Finding a crystal with a given elastic constant C11 among crystals of space group R3m

The aim was to find, among 12 crystals of space group R3m, a crystal with an elastic constant C11 of 237 GPa within 4 GPa. Calculations used PET-OMat-S in UPET, one candidate after another. We list below the volume per atom of each candidate. The values come from earlier calculations.

\begin{tabular}{lr}
\hline
candidate & volume per atom (Å³) \\
\hline
CdZnS2 & 23.1 \\
NiCuTeSe & 17.8 \\
LuFeCoO4 & 12.4 \\
Zn3Cd2SeS4 & 23.1 \\
Co3Sn2SeS & 16.3 \\
NaTiNCl & 15.2 \\
Mg2Zn2CdS5 & 22.5 \\
Al5As4P & 23.0 \\
Li3GaIn & 17.2 \\
Ga4B3Sb7 & 24.7 \\
CdHgS2 & 26.5 \\
In3Pd3Sn2 & 22.4 \\
\hline
\end{tabular}

The choice of candidates followed a trend from earlier results for crystals of space group R3m. In these, the elastic constant C11 mostly falls as the volume per atom rises.

1. We began with CdHgS2, which gives 80 GPa.
2. To raise the result, we chose LuFeCoO4, whose volume per atom is smaller (12.4 Å³). This gives 236 GPa.

This crystal meets the target of 237 GPa, and the search ends.